In this part I wanted to find out at which pressure the lattice parameter a of Ti2PdPtSi4 (Pm) reaches 4.724 Å, within 0.003 Å. To answer this I ran calculations with PBE in VASP 6.6.1. Runs were possible only at 0, 2.5, 5, 7.5 and 10 GPa, so I had to choose from these values.

The first calculation was at 0 GPa, and the result was 4.754 Å. Because pressure usually shortens the lattice parameters, and my value was too high, I tried 2.5 GPa next and obtained 4.738 Å. A linear estimate from the last two runs put the target at about 4.7 GPa. I could not use that value exactly, so I ran 5 GPa instead and obtained 4.725 Å. The result is within the tolerance, which ended the search after three runs.